The aim is to find, among 16 crystals of three elements, one with a density of 7.4 g/cm³ to within 0.3 g/cm³. Each candidate was calculated in turn with PBEsol in GPAW 26.7.0.

Known values of the mean atomic mass for the candidates are as follows.

```
candidate              mean atomic mass (u)
Ca2AgGe (Amm2)                           65
TiCo6Mo (P4/mmm)                         62
HfWC2 (R-3m)                             97
LiAlGe (half-Heusler)                    36
VNiSi (half-Heusler)                     46
Cu5AuSn6 (C2/m)                         102
TaBiTe4 (Pmn2_1)                        150
Zr6TiTe2 (P-62m)                         94
CuAg5Sn2 (Pm)                           105
Li2ZnCl4 (spinel)                        32
Al2CoRu (Heusler)                        53
Ti2AlCu (P2_1/m)                         47
CsCu2I3 (Cmcm)                          107
Zr5HfN6 (P-6m2)                          60
FeRu2Si (Heusler)                        72
In2Cu3Bi (Amm2)                         105
```

For crystals of three elements, earlier results show that a higher mean atomic mass mostly goes with a higher density. The choice of candidate follows this. We began with Li2ZnCl4, which gives 2.7 g/cm³. The value is too low, so the next candidate, FeRu2Si, has a higher mean atomic mass (72 u). It yields 9.5 g/cm³. Linearly, the target should lie at a mean atomic mass of about 60 u. The nearest remaining crystal is Zr5HfN6 (60 u), which gives 8.5 g/cm³. The last two results, taken on a straight line, point to a mean atomic mass near 47 u. Next is Ti2AlCu, closest at 47 u. It gives 5.2 g/cm³. A straight line through the last two results puts the target at a mean atomic mass of about 56 u. Of those left, Al2CoRu comes nearest (53 u), and it gives 7.2 g/cm³. Al2CoRu gives 7.2 g/cm³, close enough to 7.4 g/cm³.